Adjustment of biaxial strain in the (001) plane to set the band gap of PbTe (rock salt)

Question: at which biaxial strain in the (001) plane does the band gap of PbTe (rock salt) reach 0.45 eV, within 0.02 eV? The answer is obtained from PBEsol calculations in CP2K. Calculations are available only at -3, -1.5, 0, +1.5 and +3 %.

At 0 %, the calculation yields 0.48 eV.

Above target, direction unknown. A second run at +3 % gives 0.54 eV.

A straight line through the last two results puts the target near −1.5 %. At −1.5 %, the nearest setting available, the value is 0.40 eV.

Between the adjacent settings −1.5 % and 0 % the result passes the target 0.45 eV, but neither value is within the tolerance. The nearest result belongs to 0 % and is 0.48 eV. Interpolating linearly, the target would be reached at about −0.6 %.